Matching a wanted Fermi velocity among crystals that contain manganese

The task: find, among 8 crystals that contain manganese, a crystal whose Fermi velocity comes within 0.050 ×10⁵ m/s of 4.823 ×10⁵ m/s. PySCF 2.15.1 computes one candidate after the other with PBE. We already know the mean atomic mass for all candidates. Here are the values.

\begin{tabular}{lrr}
\hline
candidate & structure & mean atomic mass (u) \\
\hline
MnZnNiSn & P4mm & 74 \\
MnCu3 & P4/mmm & 61 \\
MnAlNiAg & P4mm & 62 \\
ZrVMnOs & F-43m & 97 \\
MnZnNi2 & Pmmm & 59 \\
MnTe & NiAs type & 91 \\
VMn & CsCl type & 53 \\
MnSe & NiAs type & 67 \\
\hline
\end{tabular}

Earlier results for crystals that contain manganese show that those with a higher mean atomic mass mostly have a lower Fermi velocity. This trend guides the choice of candidates. First up is MnAlNiAg, yielding 3.894 ×10⁵ m/s. To raise the value, we try VMn, with a mean atomic mass of 53 u, which is lower. It returns 5.079 ×10⁵ m/s. On a straight line, the target sits at a mean atomic mass around 55 u. We pick MnZnNi2, whose mean atomic mass of 59 u comes closest, and obtain 4.830 ×10⁵ m/s. The result meets the target of 4.823 ×10⁵ m/s, so this crystal is the answer.